We look for the strain along [010] under uniaxial stress at which the extinction coefficient at 589 nm of SnS (Cmcm) equals 1.745, allowing a tolerance of 0.010. The answer comes from calculations with r2SCAN+rVV10 in VASP 6.6.1. For this question, results exist at -1.6, -0.8, 0, +0.8 and +1.6 % only.

At -1.6 %, the starting point, the result is 1.806. The search began at one boundary of the settings, where the value proved too high. Moving to the only side left, it tries -0.8 % and finds 1.740.

That result is close enough to the target of 1.745, and no further runs are needed. For reference, interpolating between the runs gives about -0.861 % as the setting for exactly 1.745.